## Minimum direct gap as a selection criterion for crystals of two elements

Which of 11 crystals of two elements has a minimum direct gap of 4.38 eV, within 0.10 eV? The minimum direct gap is calculated with LDA in VASP, one candidate at a time. The structures used here come from an earlier relaxation with PBEsol. The following table gives the known mean atomic mass of every candidate.

```json
[
  {"candidate": "Si3N4", "structure": "P6_3/m", "mean atomic mass (u)": 20.04},
  {"candidate": "Si2Ge", "structure": "C2/m", "mean atomic mass (u)": 42.93},
  {"candidate": "Si3Ge2", "structure": "Cm", "mean atomic mass (u)": 45.90},
  {"candidate": "HgTe", "structure": "P3_221", "mean atomic mass (u)": 164.09},
  {"candidate": "CuH", "structure": "wurtzite", "mean atomic mass (u)": 32.28},
  {"candidate": "RuAs2", "structure": "Pnnm", "mean atomic mass (u)": 83.64},
  {"candidate": "Sc2O3", "structure": "R-3c", "mean atomic mass (u)": 27.58},
  {"candidate": "Al2O3", "structure": "P3_121", "mean atomic mass (u)": 20.39},
  {"candidate": "GaAs", "structure": "wurtzite", "mean atomic mass (u)": 72.32},
  {"candidate": "ZrSe2", "structure": "Pca2_1", "mean atomic mass (u)": 83.06},
  {"candidate": "SnO2", "structure": "I4/mmm", "mean atomic mass (u)": 50.24}
]
```

For crystals of two elements, earlier results suggest that a higher mean atomic mass usually comes with a smaller minimum direct gap, so the choice follows that trend.

For ZrSe2, chosen first, the result is 0.69 eV.

This is too low, so a crystal with a lower mean atomic mass is taken next: Si3N4, with 20.04 u. It gives 4.35 eV.

The search ends here after two runs: this crystal meets the target.